This search looks for a maximum zone-centre phonon frequency without LO shift of 290 cm⁻¹, within 4 cm⁻¹, among 8 crystals of space group R3m that contain chlorine. Each candidate is calculated in turn with SevenNet-l3i5 in SevenNet 0.13.0.

The table below lists the known mean atomic mass of each candidate.

```json
[
  {"candidate": "BaSrNCl", "mean atomic mass (u)": 68.60},
  {"candidate": "Cs2PtI3Cl3", "mean atomic mass (u)": 105.33},
  {"candidate": "In2Pd3PCl", "mean atomic mass (u)": 87.90},
  {"candidate": "Cs2RhI3Cl3", "mean atomic mass (u)": 95.09},
  {"candidate": "Cs2IrI3Cl3", "mean atomic mass (u)": 105.01},
  {"candidate": "Cs2HfI3Cl3", "mean atomic mass (u)": 103.48},
  {"candidate": "Cs2SnI3Cl3", "mean atomic mass (u)": 96.84},
  {"candidate": "RbS3Cl", "mean atomic mass (u)": 43.42}
]
```

Among crystals of space group R3m that contain chlorine, those with a higher mean atomic mass mostly have a lower maximum zone-centre phonon frequency without LO shift, according to earlier results. The search uses this trend.

1. The search begins with BaSrNCl. Its maximum zone-centre phonon frequency without LO shift is 347 cm⁻¹.
2. The result is too high. We therefore pick a crystal with a higher mean atomic mass: Cs2RhI3Cl3, at 95.09 u. It gives 288 cm⁻¹.

This lies within the tolerance, so this crystal is the one looked for.